## Finding a suitable work function among films that contain germanium

We have 10 films that contain germanium and want one whose work function is 4.20 eV, give or take 0.03 eV. The work function is calculated with GPAW at the PBE level, one crystal at a time.

Here is the mean nearest-neighbour distance of each candidate, as found in earlier calculations.

| candidate | crystal structure | film | mean nearest-neighbour distance (Å) |
|---|---|---|---|
| NiPd2RuGe2(001) | P-4m2 | 13.0 Å | 2.497 |
| W3Si4Ge2(100) | Fmm2 | 9.2 Å | 2.551 |
| NiRuSiGe(100) | P2_1 | 4.7 Å | 2.415 |
| MgMnGe(100) | P4/nmm | 3.9 Å | 2.541 |
| CoGe(001) | P2_13 | 4.6 Å | 2.352 |
| YAuGe(11-20) | P6_3mc | 9.0 Å | 2.693 |
| WMoSi2Ge2(010) | – | 8 Å, Ge at the surface | 2.624 |
| PtRuSiGe(100) | P2_1 | 9.6 Å | 2.499 |
| Pd2SiGe(110) | P4/mmm | 6.5 Å | 2.579 |
| LaPt2SiGe(100) | P4/nmm | 6.5 Å | 2.606 |

Earlier results for films that contain germanium show that those with a larger mean nearest-neighbour distance mostly have a smaller work function. We use this to guide our choice.

Our first calculation is for Pd2SiGe(110), and it gives 4.62 eV.

We are above the target, so we go to WMoSi2Ge2(010), whose mean nearest-neighbour distance is larger at 2.624 Å. This gives 4.35 eV.

The result is above the target, so the next candidate should have a larger mean nearest-neighbour distance. We choose YAuGe(11-20), with 2.693 Å, and get 3.84 eV.

Let us take stock after three runs. The results and the rule we followed both point to mean nearest-neighbour distance between 2.624 Å and 2.693 Å for the crystal we are looking for. Unfortunately, no untried candidate lies in that window, and so we stop. For the record, WMoSi2Ge2(010) came closest, with 4.35 eV.